Among 12 crystals of four elements, one with an effective electron mass of 0.39 mₑ, within 0.02 mₑ, is sought. Calculations with PBE in SIESTA are run one candidate at a time. All structures come from an earlier relaxation with PBEsol.

We start from known values of the band gap. Earlier calculations give them for all candidates, as listed below.

```
candidate   structure  band gap (eV)
Y2AlIn2N5        R-3m           1.42
SiGePbN4           Pm           0.55
Hf2SiGe3N8         Cm           1.19
ScAl2InN4        R-3m           1.48
Pb5TeSe2S2       I4mm           0.38
LiZnPO4          Pnma           4.43
NaPH4O5        P2_1/m           5.55
YScSi2O7         C2/m           4.63
Zn3Hg2SeS4        R3m           0.76
Y4AlGaN6           R3           2.08
BaZrAl2O6      P4/mmm           1.71
ScAl4BN6         P3m1           2.44
```

For crystals of four elements, earlier results link the band gap and the effective electron mass. A larger band gap mostly means a larger effective electron mass. The choice of candidates follows this rule. BaZrAl2O6 is the first candidate. It gives 0.60 mₑ. Too high. A crystal with a smaller band gap is next. Hf2SiGe3N8 has 1.19 eV and gives 0.18 mₑ. This is too low, so the next candidate has a larger band gap: ScAl2InN4, with 1.48 eV. It gives 0.48 mₑ. Since the value is too high, we move to a smaller band gap. The candidate is Y2AlIn2N5 (1.42 eV), which gives 0.38 mₑ. This crystal is the one we looked for. The search ends here.